Candidates are 11 crystals that contain aluminium. Want minimum optical phonon frequency at 88.8 cm⁻¹, within 2.0 cm⁻¹. PET-OMat-S in UPET 0.3.1, one at a time. The table lists the bulk modulus for each candidate. These values come from earlier calculations.

| candidate | structure | bulk modulus (GPa) |
|---|---|---|
| La2AlSi | Amm2 | 52 |
| AlCuAg2 | Cm | 103 |
| ZrAlN2 | P-3m1 | 222 |
| Al3NiCuPt | Amm2 | 151 |
| TaAlGa2 | I-4m2 | 133 |
| Ta2AlCu | P4/mmm | 164 |
| LiAlGe | P4/nmm | 40 |
| Al2Cu2Ag | R-3m | 111 |
| AlCo6W | P-6m2 | 193 |
| Al4NiAu | Cccm | 108 |
| TiAl2Co | R-3m | 114 |

For crystals that contain aluminium, a higher bulk modulus mostly goes with a higher minimum optical phonon frequency. That is from earlier results. We use it to pick the next candidate.

First calculation, Al4NiAu: 52.9 cm⁻¹. Under target, so higher bulk modulus next. Candidate Ta2AlCu, bulk modulus 164 GPa. Result: 90.2 cm⁻¹. That matches the target of 88.8 cm⁻¹. This is the crystal we looked for.